Which of 16 films with (11-20) faces has an ionisation energy of 0.99 eV, within 0.10 eV? The ionisation energy is calculated for one candidate at a time with LAK in VASP. The geometries come from a prior relaxation with r2SCAN.

Known band gaps from earlier calculations, one per candidate:

| candidate | crystal structure | film | band gap (eV) |
|---|---|---|---|
| MgCdSe2(11-20) | R-3m | 3.9 Å | 1.711 |
| ZnHgTeSe(11-20) | P3m1 | 6.5 Å | 1.692 |
| Al2PN(11-20) | R3m | 5.2 Å | 1.379 |
| GaInP2(11-20) | P3m1 | 6.0 Å | 1.532 |
| Al3AsPN(11-20) | P3m1 | 7.3 Å | 1.906 |
| Ba2TlPCl2(11-20) | P-6m2 | 8.9 Å | 0.642 |
| Cs3BrCl2(11-20) | P-3m1 | 9.9 Å | 4.428 |
| GeSnTeSe(11-20) | R3m | 8.4 Å | 0.980 |
| Cd2TeSe(11-20) | P3m1 | 8.9 Å | 2.005 |
| NaInSe2(11-20) | R-3m | 9.9 Å | 1.680 |
| Ge2SnTe2Se(11-20) | P3m1 | 8.4 Å | 0.928 |
| CaGaGeH(11-20) | P3m1 | 10.4 Å | 0.670 |
| Cs2PtC2(11-20) | P-3m1 | 5.8 Å | 0.622 |
| MgCdS2(11-20) | R-3m | 15.2 Å | 1.477 |
| Al2GaIn2P5(11-20) | R3m | 6.0 Å | 1.076 |
| Sn2TeSe(11-20) | R-3m | 8.7 Å | 0.961 |

Among films with (11-20) faces, a larger band gap has mostly gone with a higher ionisation energy in earlier results, and the search uses this. The search starts with Sn2TeSe(11-20), which yields 4.61 eV. Since the value exceeds the target, we pick Ba2TlPCl2(11-20), with a smaller band gap of 0.642 eV. Its result is 2.92 eV. The last result is above the target, so Cs2PtC2(11-20) follows, whose band gap of 0.622 eV is smaller. It yields 1.04 eV. That matches the target of 0.99 eV, and the search among the crystals stops here.